Locating a chosen effective electron mass among crystals that contain oxygen

Which of 12 crystals that contain oxygen has an effective electron mass of 1.093 mₑ, within 0.040 mₑ? To find out, the effective electron mass is calculated with PBE+D3 in Quantum ESPRESSO for one candidate at a time. For the structures themselves, a prior relaxation with PBEsol was used.

The table that follows lists the band gap of each candidate, taken from earlier calculations.

```
candidate  structure  band gap (eV)
Li5SbO         F-43m          0.823
BaSrO4          Amm2          2.404
Mg2SiO4       spinel          5.075
Li5PO          F-43m          0.744
KLaSn2O6       I-42m          1.746
AlInO3           R3m          2.264
AlInO3           R32          2.585
Si2CO6          C222          6.064
Mg2SnO4       spinel          2.113
BaO2            Cmcm          2.554
Li5AsO         F-43m          0.473
SrO2            Cmcm          2.612
```

Previous results for crystals that contain oxygen indicate that a larger band gap mostly comes with a larger effective electron mass. Candidates are chosen with this in mind.

The search starts with BaO2. Its effective electron mass is 0.896 mₑ. Being too low, the value points to a larger band gap. Accordingly, SrO2 (2.612 eV) is calculated next, giving 1.093 mₑ. Since this falls within the tolerance, the search is complete and this crystal is the answer.